### Phonon-limited electron mobility at 300 K normal to the strained plane of ZrSeS (P3m1) as a function of biaxial strain in the (0001) plane

Calculations with r2SCAN+D3(BJ) in VASP are used to find the biaxial strain in the (0001) plane that gives ZrSeS (P3m1) a phonon-limited electron mobility at 300 K normal to the strained plane of 13.11 cm²/(V s), with a tolerance of 0.90 cm²/(V s). The mobility also draws on other calculations: HSE06 bands from VASP, and GGA electron–phonon couplings from Quantum ESPRESSO. Runs are available at 0, +1, +2 and +3 % and at no intermediate or further settings.

The first run, at 0 %, gives 15.71 cm²/(V s). The first run used a setting at one end of the available range, and the result was too high. Only settings on one side are therefore left, and +1 % was run next. It gave 11.17 cm²/(V s). Since 0 % and +1 % are neighbours and their results bracket 13.11 cm²/(V s) without either falling within the tolerance, no setting satisfies the search. The nearest result, 11.17 cm²/(V s), belongs to +1 %. By linear interpolation the target would be reached at about +0.6 %.